## Pressure required for a target lattice parameter c in TaNbN2 (Cm)

The question was at which pressure the lattice parameter c of TaNbN2 (Cm) reached 5.4126 Å, within 0.0060 Å. It was answered with PBEsol calculations in VASP 6.6.1. Runs were available for 0, 3, 6 and 12 GPa, and only for these.

The first run, at 0 GPa, gave 5.4265 Å.
It is known that pressure usually shortens the lattice parameters. With the value too high, 6 GPa was chosen next and gave 5.3676 Å.
With the target between the values at 0 GPa and 6 GPa, the setting 3 GPa was chosen from between them. It gave 5.3965 Å.
The search ended without a setting within the tolerance. Settings 0 GPa and 3 GPa, which were neighbours, gave results on either side of 5.4126 Å. 0 GPa came closest with 5.4265 Å. Linear interpolation between them placed the target at about 1.4 GPa.